# Identification among crystals that contain zinc of a crystal with a given minimum direct gap

This entry records the search for a crystal, among 10 crystals that contain zinc, with a minimum direct gap of 1.069 eV, within 0.080 eV. The minimum direct gap is calculated with AM05 in Quantum ESPRESSO, one candidate at a time. Relaxation of the crystal structures had been carried out beforehand with PBEsol.

The mean atomic mass of each candidate is already known and is listed below.

| candidate | structure | mean atomic mass (u) |
|---|---|---|
| MgZn3Se2S2 | R3m | 55.31 |
| Zn5Te4Se | R3m | 91.63 |
| ZnBeCdSe3 | P3m1 | 70.62 |
| Mg2Zn3CdSe6 | P3m1 | 69.25 |
| ZnTe | wurtzite | 96.49 |
| Zn2SiO4 | I-42d | 31.83 |
| Zn6TeSe4S | P3m1 | 72.32 |
| Mg3ZnSe4 | R-3m | 56.77 |
| MgZnAl4O8 | F-43m | 23.26 |
| MgZnSe2 | R3m | 61.91 |

For crystals that contain zinc, previous results show a tendency for the minimum direct gap to be smaller where the mean atomic mass is higher. This is used to guide the search. The initial calculation, for MgZnSe2, returns 1.618 eV. With the value too high, Zn6TeSe4S is chosen next for its higher mean atomic mass of 72.32 u. The calculation returns 0.381 eV. Linear estimation from the two latest results points to a mean atomic mass near 66.53 u. The remaining candidate closest to this is Mg2Zn3CdSe6 (69.25 u), for which the result is 1.105 eV. With this result inside the tolerance, the crystal sought has been found after three runs.